**Which pressure brings Li2MgSi2O6 (R-3) to the target minimum direct gap?**

This part looks for the pressure that gives Li2MgSi2O6 (R-3) a minimum direct gap of 6.806 eV, within 0.080 eV. All runs use PBE in Quantum ESPRESSO. Calculations are only available at the following settings: 0, 3, 6, 9 and 12 GPa.

To begin with, we calculate at 0 GPa and get 3.838 eV. A first run at the outermost setting gave a value that was too low. The only way to go from there is toward the other end, so we tried 3 GPa next and got 4.013 eV. That moved in the right direction, though not far enough. The next run is at 6 GPa, further on, and gives 6.565 eV. We are getting closer but have not reached the target yet, so we continue to 9 GPa, which gives 6.762 eV. That is within the tolerance, so the search stops here.

For reference, here are all the runs described above, in the order we made them.

| pressure (GPa) | minimum direct gap (eV) |
|---|---|
| 0 | 3.838 |
| 3 | 4.013 |
| 6 | 6.565 |
| 9 | 6.762 |